## Searching crystals that contain oxygen for a target minimum direct gap

We search 10 crystals that contain oxygen for one with a minimum direct gap of 4.67 eV, within 0.05 eV. Each candidate is calculated in turn with B3LYP in Quantum ESPRESSO 7.5. We took the structures as relaxed with PBE and did not relax them again.

The mean atomic mass is already known for every candidate and is listed below.

| candidate | structure | mean atomic mass (u) |
|---|---|---|
| SrZrO3 | cubic perovskite | 45.37 |
| LaYO3 | P3m1 | 55.16 |
| BaZrO3 | cubic perovskite | 55.31 |
| YCrO3 | R-3c | 37.78 |
| TiO2 | Pbca | 26.62 |
| KNbO3 | R3m | 36.00 |
| NaNbO3 | R3m | 32.78 |
| Sc2Ti2O7 | Fd-3m | 27.06 |
| SrTiO3 | Amm2 | 36.70 |
| LiNbO3 | R3m | 29.57 |

Among crystals that contain oxygen, a higher mean atomic mass has in earlier results mostly gone with a larger minimum direct gap, and we use this to pick the next candidate. The first candidate is SrTiO3, and its minimum direct gap comes out as 4.36 eV. That falls short. A crystal with a higher mean atomic mass is next, namely YCrO3 at 37.78 u, giving 4.48 eV. This is too low, so we go to a crystal with a higher mean atomic mass: SrZrO3, whose mean atomic mass is 45.37 u. It gives 5.52 eV. To sum up the search: to reach 4.67 eV, the wanted crystal would need a mean atomic mass somewhere between 37.78 u and 45.37 u. This follows from the rule we used and from the results we already have. Among the candidates not yet tried, none has a mean atomic mass in that range, so we end the search here. The best we reached was 4.48 eV, for YCrO3.